# The pressure at which Si3GeO8 (Immm) reaches the wanted change in volume per atom

For Si3GeO8 (Immm), we want a change in volume per atom of -0.8 % (within 0.1 %) and ask which pressure gives it. Calculations with MACE-MPA-0 in MACE 0.3.16 were used to find out. The calculations could be done at 2, 4, 6 and 8 GPa only.

The first run, at 4 GPa, gives -1.5 %. The value is below the target, but from a single run we do not know in which direction to move. A second run at 6 GPa gives -2.2 %. Following a straight line through the two latest points, the target should be at roughly 2.0 GPa. At 2 GPa, the closest setting available, we get -0.8 %. This is close enough to -0.8 %, and we are done after three runs.